Adjusting the pressure to obtain a target volume per atom for Cs2SiF6 (Fm-3m)

The question addressed here was at which pressure the volume per atom of Cs2SiF6 (Fm-3m) would equal 17.341 Å³ to within 0.200 Å³. It was answered with PBEsol calculations in GPAW 26.7.0. The grid of settings comprised 0, 2.5, 5 and 10 GPa only.

The search began at 0 GPa, where the value was 19.154 Å³.

The value obtained so far was too high. Since pressure lowers the volume per atom, the next run used 5 GPa, which gave 16.291 Å³.

A straight line through the last two runs reached the target at about 3.2 GPa. The nearest available setting was 2.5 GPa, which gave 17.400 Å³.

This agreed with the target of 17.341 Å³ within the tolerance, and no more runs were needed after three runs.